### Searching among crystals that contain sulfur for a crystal with a chosen shear modulus

Target for this search: a shear modulus of 67.39 GPa, within 1.00 GPa, among 13 crystals that contain sulfur. Candidates are calculated in turn with r2SCAN+rVV10 in VASP. Each candidate's volume per atom, taken from earlier calculations, appears in the following table.

```
candidate	volume per atom (Å³)
PbS2 (P6_3mc)	24.25
Cd4Se3S (P3m1)	27.73
Mg2SeS (P-4m2)	24.13
ZrS2 (P6_3mc)	23.11
W3MoS8 (P-6m2)	18.12
SnS2 (Fd-3m)	23.10
HgS (zinc blende)	25.81
MoS2 (P6_3/mmc)	18.05
PbS (NiAs type)	26.59
LuHS (P4/nmm)	14.25
CdHgSeS (Pmm2)	27.12
PtS2 (P6_3mc)	19.33
Ge2SeS (Pmc2_1)	22.30
```

For crystals that contain sulfur, earlier results indicate that shear modulus mostly falls where volume per atom is larger. The search uses this to pick candidates.

The first candidate is HgS, with a shear modulus of 13.29 GPa. Since the result is too low, LuHS is chosen next for its smaller volume per atom of 14.25 Å³, and it gives 67.07 GPa. That matches 67.39 GPa closely enough, so the search stops after two runs.